# Finding the biaxial strain in the (0001) plane that gives K2Zn2CO (P-6m2) the wanted mean nearest-neighbour distance

Here's the question: at which biaxial strain in the (0001) plane does the mean nearest-neighbour distance of K2Zn2CO (P-6m2) reach 2.444 Å, to within 0.002 Å? We answer it with PET-OMat-S calculations in UPET 0.3.1. Our options for the calculation are -1, 0, +1 and +2 %. Any answer has to be one of these.

The first run, at −1 %, gives 2.413 Å.

So far the result is too low. We know that stretching a crystal usually moves its atoms apart. That points us to +1 %, which comes out at 2.445 Å.

That is within the tolerance, so we stop.